## Band gap of RbNbO3 (Amm2) as a function of biaxial strain in the (001) plane

This search determines the biaxial strain in the (001) plane that brings the band gap of RbNbO3 (Amm2) to 3.60 eV (tolerance 0.01 eV). Each run is a G0W0@PBE calculation in ABINIT 10.8.3. Before the property calculations, each structure was relaxed with PBEsol. Runs are available only at -4.5, -3, -1.5 and 0 %.

A first calculation at 0 % yields 3.50 eV.

A run at one limit of the range gave a value that is too low. The search can only move inward from there. Next comes -3 %, with a result of 3.60 eV.

This is within the tolerance, and the search ends.